For TaAg2SbO6 (R-3), we searched for the share of Ag replaced by Na that brings the density to 6.16 g/cm³, allowing a deviation of 0.10 g/cm³, using SevenNet-0 as implemented in SevenNet 0.13.0. Runs are available at 0, 25, 50, 75 and 100 % and at no other settings.

The first run, at 75 %, gives 6.66 g/cm³. This is too high. We needed a second point to see which direction helps and chose 100 %, which gives 6.14 g/cm³. This is close enough to 6.16 g/cm³ to satisfy the tolerance, and the search stops at this point.